We search 15 crystals that contain oxygen for a mean nearest-neighbour distance of 2.0951 Å, within 0.0300 Å, using PET-OMat-S+D3(BJ) calculations in UPET 0.3.1, one candidate after another. For every candidate, the mean atomic mass is already available:

| candidate | structure | mean atomic mass (u) |
|---|---|---|
| Bi2Se2O | P4/nmm | 118.38 |
| SnO2 | Pccn | 50.24 |
| GeO2 | P4_12_12 | 34.88 |
| MnC2O6 | P2_1/c | 19.44 |
| Li8HfO6 | R-3 | 22.00 |
| TaNb2BiO10 | P-4 | 52.55 |
| Li4IrRuO6 | C2 | 34.75 |
| La2O3 | P-3m1 | 65.16 |
| VPO5 | P4/nmm | 23.13 |
| InBiO2 | P6_3/mmc | 88.95 |
| LuYAl2O6 | P-3m1 | 41.38 |
| HfO2 | P4_2/mnm | 70.16 |
| ZrSiO4 | Amm2 | 30.55 |
| BaCaZr2O6 | P4/mmm | 45.59 |
| AlGaO3 | R3m | 28.94 |

For crystals that contain oxygen, the mean atomic mass and the mean nearest-neighbour distance mostly rise together in earlier results, with a higher mean atomic mass going with a larger mean nearest-neighbour distance. The choice below follows this.

We start with Li8HfO6. Its mean nearest-neighbour distance comes out as 1.9092 Å.

The result is too low, so the search moves to a higher mean atomic mass. For Li4IrRuO6, with 34.75 u, the value is 2.0281 Å.

A straight line through the last two results puts the target at a mean atomic mass of about 41.93 u. Among the candidates left, LuYAl2O6 comes nearest (41.38 u), and it gives 1.9293 Å.

For LuYAl2O6, the value moved the wrong way. The mean atomic mass alone does not decide the outcome, so we keep going. Since the result is too low, we pick a crystal with a higher mean atomic mass, namely TaNb2BiO10 (52.55 u), and get 1.9006 Å.

Contrary to the rule of thumb, the result for TaNb2BiO10 lies further from the target, which shows that mean atomic mass is not all that matters. We carry on. With the value below the target, HfO2 is chosen for its higher mean atomic mass of 70.16 u. It yields 2.0867 Å.

The search among the candidates therefore ends with this crystal, whose result lies within the tolerance.